### Looking through crystals that contain tin for a given maximum zone-centre phonon frequency without LO shift

We have 8 crystals that contain tin and want one whose maximum zone-centre phonon frequency without LO shift is 598.51 cm⁻¹, plus or minus 10.00 cm⁻¹. One candidate at a time, we calculate it with MACE-MPA-0 in MACE. The table below lists the volume per atom for every candidate, taken from earlier calculations.

| candidate | structure | volume per atom (Å³) |
|---|---|---|
| In2Ni3Sn | P6/mmm | 17.48 |
| Zr2HfSnTe8 | P2/m | 35.03 |
| CoAgSn2 | P-3m1 | 20.09 |
| SiGe5Sn4 | Imm2 | 27.43 |
| VSnO2 | R-3m | 14.11 |
| Zr5SnN8 | R-3m | 13.81 |
| Co2Sn3 | P-4c2 | 18.08 |
| AuPdSn8 | C222 | 25.39 |

For crystals that contain tin, the volume per atom and the maximum zone-centre phonon frequency without LO shift have mostly moved in opposite directions in earlier results: a larger volume per atom, a lower maximum zone-centre phonon frequency without LO shift. That tells us where to look next.

So we try Zr2HfSnTe8 first, and the maximum zone-centre phonon frequency without LO shift is 169.30 cm⁻¹.

The result is below the target, so we pick a crystal with a smaller volume per atom, namely VSnO2 at 14.11 Å³, and get 420.99 cm⁻¹.

The value is below the target, so we move to Zr5SnN8, with its smaller volume per atom of 13.81 Å³. It gives 601.65 cm⁻¹.

Since the result is within the tolerance of the target value, this is the crystal we wanted.